This search asks which of 13 crystals that contain tantalum reaches a Debye temperature of 422.05 K, within 10.00 K. We use PBEsol in VASP 6.6.1 and calculate one candidate at a time.

The mean atomic mass is already known for every candidate and is listed in the table below.

| candidate | structure | mean atomic mass (u) |
|---|---|---|
| TaAl2Rh | P4/mmm | 84 |
| Cs2TaNbO6 | Pmm2 | 64 |
| K2TaSbO6 | Fm-3m | 48 |
| HfTaC2 | P-4m2 | 96 |
| TaCu2Ir | P4/mmm | 125 |
| Ta2MoSi6 | C222 | 70 |
| Ta3GaRu2 | P4/mmm | 136 |
| TaNbVC3 | I4mm | 60 |
| Na2TaNbO6 | P4/mmm | 42 |
| TaNbP2 | P4/mmm | 84 |
| TaW2CN2 | P-6m2 | 98 |
| Ta3AlRu2 | P4/mmm | 129 |
| TaB | rock salt | 96 |

To choose among the candidates, we relied on a trend seen in earlier results for crystals that contain tantalum: a higher mean atomic mass mostly goes with a lower Debye temperature.

1. First we calculate Na2TaNbO6, which gives 641.93 K.
2. That is too high. The next candidate should have a higher mean atomic mass, so we choose TaNbP2, with 84 u, and obtain 417.74 K.

With 417.74 K, TaNbP2 is a crystal that meets the target. That took two runs.